**Search over strain along [110] under uniaxial stress for a target band gap in Mg2ZnCdO4 (P4mm)**

Calculations with r2SCAN+D4 in VASP are used to find the strain along [110] under uniaxial stress at which the band gap of Mg2ZnCdO4 (P4mm) equals 1.297 eV to within 0.008 eV. Structures used here come from an earlier relaxation with PBEsol. The available settings are limited to -0.8, 0, +0.8 and +1.6 %, and no runs are possible in between.

Starting at 0 %, the result is 1.228 eV. The value falls short of the target. To establish which way to go, a run at +1.6 % follows. It gives 1.315 eV. With the target bracketed by 0 % and +1.6 %, the intermediate setting +0.8 % is chosen. It gives 1.275 eV. The target of 1.297 eV lies between the results for +0.8 % and +1.6 %, which are neighbouring settings, but neither result falls within tolerance. The closest is +1.6 %, at 1.315 eV. Linear interpolation between the two reaches the target at about +1.24 %. The search ends without a matching setting.